This record follows a search for the share of Pd replaced by Ru that brings the entropy at 298 K of Pd (fcc) to 30.1 J/(K·mol of atoms), within 0.3 J/(K·mol of atoms). All runs used PET-OMAD-S in UPET 0.3.1. Keep in mind that runs exist for 0, 25, 50, 75 and 100 % only.

At 0 %, the first run gives 35.5 J/(K·mol of atoms).
The first run was made at an extreme setting, and the result was above the target. Only one side of the range is left to try. With 25 % the value is 33.4 J/(K·mol of atoms).
Drawing a straight line through the last two results, we expect the target at about 64 %. The run at 75 %, the nearest setting we can use, gives 31.8 J/(K·mol of atoms).
That moved in the right direction but fell short, so we go on to 100 % and get 30.3 J/(K·mol of atoms).
This is within the tolerance, so the search stops here.